Our task is to find a crystal. It should have a work function of 4.9 eV, within 0.1 eV. The candidates are 11 films that contain tin, and we calculate them one by one with PBEsol in VASP.

Here is a table of the mean nearest-neighbour distance for all candidates. The values come from earlier calculations.

```
candidate      crystal structure                     film  mean nearest-neighbour distance (Å)
FeSn2(101)                I4/mcm                    6.1 Å                                2.583
AuSn4(001)                  Ccce                    6.5 Å                                2.693
LiAg2Sn(110)             Heusler                    4.6 Å                                2.771
Li2AgSn2(001)           I4_1/amd                    5.0 Å                                2.701
Ni3Sn(100)                  Pmmn                    6.3 Å                                2.529
InAu2Sn(100)              Pmn2_1                    6.1 Å                                2.752
CoAg2Sn(100)              P4/nmm                    6.1 Å                                2.600
Mg3Sn(0001)                    –  13 Å, Mg at the surface                                3.096
HfCo2Sn(110)                   –   9 Å, Sn at the surface                                2.585
ZnIrRuSn(110)               P4mm                    6.6 Å                                2.610
SnBi(0001)                     –   8 Å, Sn at the surface                                2.957
```

Here is a useful pattern from earlier results. Among films that contain tin, the work function is mostly smaller when the mean nearest-neighbour distance is larger. This guides the search.

1. Let us begin with HfCo2Sn(110). Its work function is 4.6 eV.
2. This falls short of the target. Next we look for a smaller mean nearest-neighbour distance. We take Ni3Sn(100), whose mean nearest-neighbour distance is 2.529 Å. It yields 4.9 eV.

Here we have found the crystal we were looking for. No more candidates need checking.